At which biaxial strain in the (010) plane does the density of Al7Co2Ni5 (P2/m) come to 5.93 g/cm³, to within 0.01 g/cm³? This is answered here by MACE-MPA-0 calculations using MACE 0.3.16. Only the settings -1.2, 0, +1.2 and +2.4 % can be used for runs.

A first calculation is made at 0 %, with the result 5.99 g/cm³. Because stretching a crystal usually lowers its density, a value that is too high indicates on which side the search should continue. Accordingly, +1.2 % is tried next, and 5.93 g/cm³ is obtained. Agreement with the target within the tolerance is reached, and the search is closed, two runs having been made.